Which of the crystals that contain potassium meets a target band gap

This search uses PBEsol in CP2K to calculate the band gap of 11 crystals that contain potassium, one at a time, until one comes to 0.4 eV within 0.1 eV. The mean atomic mass of each candidate is already known and is listed below.

```
candidate      structure  mean atomic mass (u)
KTaO3               Cmmm                    54
KLaTi2O6            Pmm2                    37
KLaZrTiO6            I-4                    41
K2CuBiCl6          Fm-3m                    56
K2S         antifluorite                    37
K2BaMgP2O8         P-3m1                    31
K2Au3               Immm                   134
K2CuBiBr6          Fm-3m                    83
K4HfCO6             Imm2                    37
K2Y2S3O               Pm                    46
KH2Br3O               Pc                    42
```

Among crystals that contain potassium, a higher mean atomic mass has mostly gone with a smaller band gap in earlier results. That is used here to pick candidates.

First up is KLaTi2O6, which gives 1.8 eV.

That is too high, so a crystal with a higher mean atomic mass is next: K2CuBiCl6, whose mean atomic mass is 56 u. It gives 0.7 eV.

Above target. Next is K2CuBiBr6, chosen for its higher mean atomic mass (83 u), and it gives 0.4 eV.

This is the crystal we were looking for, found after three runs.